We look for a crystal with an electron affinity of 3.780 eV within 0.030 eV among 8 films that contain cadmium. Each candidate gets its own LDA calculation in CP2K 2026.2. The calculations start from structures already relaxed with PBE. Earlier calculations give the band gap of each candidate, as the following table lists.

```
candidate           crystal structure   film  band gap (eV)
Cd3SeS2(11-20)                   P3m1  6.4 Å            1.5
CdPbTeSe(11-20)                   R3m  8.7 Å            1.5
ZnCd2Hg2Te5(11-20)                R3m  4.6 Å            1.8
ZnCdHgS3(11-20)                  P3m1  4.1 Å            1.9
Cd3TeSeS(010)                      Cm  6.6 Å            1.5
Zn4CdSe5(100)                   I-4m2  4.1 Å            2.1
Zn3Cd2TeSe4(100)                 Imm2  4.2 Å            2.0
MgCd3O4(010)                       Cm  5.3 Å            1.1
```

Earlier results on films that contain cadmium guide the search. In that group, crystals whose band gap is larger mostly have a smaller electron affinity. A first calculation for Cd3SeS2(11-20) yields 4.434 eV. The value lies above the target, so the next candidate has a larger band gap: Zn3Cd2TeSe4(100) at 2.0 eV, giving 3.750 eV. That matches the target 3.780 eV within the tolerance, and the search stops at this crystal after two runs.